At what share of Br replaced by I does the lattice parameter c of K2PtBr4 (P4/mmm) reach 4.5058 Å, to within 0.0100 Å? Calculations with PBEsol in VASP 6.6.1 answer the question. The choice is limited, as the calculations can be carried out only at 25, 50, 75 and 100 %.

The opening run is made at 100 % and returns 4.6139 Å. The search began at an extreme setting, and the result came out too high. That leaves settings on one side only. Trying 50 % next gives 4.5019 Å. That is within the tolerance, so the search stops here.